At which pressure does the shear modulus of FeSi (P2_13) reach 175.02 GPa, within 1.00 GPa? This is answered by calculations with PBEsol in VASP 6.6.1. Runs can be carried out at 0, 4, 8, 12 and 16 GPa, and at no other setting.

The first run, at 4 GPa, gives 160.48 GPa. This is too low. One run does not show which direction to take, so a second run is made at 12 GPa, giving 175.18 GPa. The result lies within the tolerance of the target value, and the search stops after two runs. By interpolation between the runs, the exact target of 175.02 GPa would lie at about 11.91 GPa.